The problem is to find the share of Cu replaced by Zn at which the lattice parameter a of CuBS2 (I-42d) reaches 4.989 Å, within 0.003 Å. Calculations with PBEsol in the unnamed plane-wave code are used to answer it. Calculations are available only at the following settings: 0, 6.25, 10 and 25 %.

A first calculation at 10 % gives a value of 4.955 Å. The result lies below the target. To learn in which direction to move, we make a second run at 0 % and obtain 4.939 Å. Drawing a straight line through the two most recent points, we expect the target at roughly 31.2 %. The closest setting we can use is 25 %. It gives 4.990 Å. This value is close enough to 4.989 Å, and the search is complete after three runs.